The aim is to find the pressure at which CsNaPb2Br6 (P4/mmm) has a mean nearest-neighbour distance of 3.1242 Å, to within 0.0060 Å. Calculations were performed with PET-MAD-S 1.6 using UPET. The search is restricted to the computed settings, namely 0, 1, 2 and 3 GPa.

Starting at 3 GPa, the value obtained is 3.0493 Å. As pressure usually brings the atoms closer together, and the value obtained so far was too low, the search continued with 2 GPa. The result was 3.0845 Å. A straight line through the last two runs reaches the target at about 0.9 GPa. The nearest available setting is 1 GPa, which gives 3.1270 Å. This is within the tolerance, and the search ends here.